For Cd2TeSe (P3m1), we look for the biaxial strain in the (0001) plane that gives a minimum direct gap of 0.235 eV, to within 0.007 eV. Each run is a PBE+D3 calculation in VASP 6.6.1. We can carry out runs at -1.5, 0, +1.5 and +3 % and at no other settings.

The first run, at 0 %, gives 0.221 eV. We are below the target, and one run cannot show the way. A second run, at +1.5 %, gives 0.255 eV. The search ends without a match. Of the two neighbouring settings 0 % and +1.5 %, whose results enclose 0.235 eV, 0 % comes closest with 0.221 eV, though still outside the tolerance. If we draw a straight line between the two results, it meets the target at about +0.6 %.